## ZnCoTe2 (P-4m2): choosing the biaxial strain in the (001) plane to reach a given maximum atomic spin moment

This section determines the biaxial strain in the (001) plane at which ZnCoTe2 (P-4m2) has a maximum atomic spin moment of 1.61 μB, to within 0.01 μB, using PBEsol calculations in the unnamed code. Only a fixed set of settings could be run, namely -1.5, 0, +1.5 and +3 %.

The starting point was -1.5 %, where the value came out as 1.56 μB.

Since the first result, taken at the outermost setting, was too low, only one direction was left to explore. The next run used 0 % and returned 1.60 μB. With this value inside the tolerance, I ended the search, having made two runs.